A target formation energy among crystals of three elements

The question was which of 12 crystals of three elements reaches a formation energy of -2.850 eV/atom within 0.100 eV/atom, and we answered it by calculating one candidate at a time with PBE+U in VASP. From earlier calculations, the candidates have the following values of volume per atom.

```
candidate,structure,volume per atom (Å³)
Gd4PdPt15,P4/mmm,17.42
Eu4Au9Hg13,P-6m2,25.11
BaFeF5,P2_12_12_1,15.49
EuCu9Si4,I4/mcm,13.85
NaCr4F13,I-4,11.53
Li5CoO4,Aea2,9.72
EuMnIn4,Pmma,25.03
Gd2GaTc,P6_3cm,22.74
Cd4CoO5,C2/m,12.87
Co2PdF6,Cmce,12.51
Mn2Au5O6,P-31m,13.54
Eu2Zn6Ge3,P-62m,20.14
```

For crystals of three elements, earlier results show a higher formation energy mostly where the volume per atom is larger, so this trend guides the search. The search began with EuMnIn4, with a result of -0.138 eV/atom. This is too high, so we turned to a crystal with a smaller volume per atom: NaCr4F13, whose volume per atom is 11.53 Å³, gives -2.836 eV/atom. That is close enough to the target, -2.850 eV/atom, and the search ends with this crystal after two runs.